**Lattice parameter c of CdSe (wurtzite) as a function of pressure**

At which pressure does the lattice parameter c of CdSe (wurtzite) reach 7.011 Å, within 0.003 Å? PBEsol calculations in VASP 6.6.1 answer this. Calculations are available only at 0, 0.5, 1 and 1.5 GPa.

First run: 0 GPa, giving 7.031 Å. The value so far is too high. Since pressure usually shortens the lattice parameters, the next run uses 0.5 GPa, which gives 7.010 Å. This satisfies the tolerance. No more settings are tried. By interpolation between runs, 7.011 Å corresponds to roughly 0.476 GPa.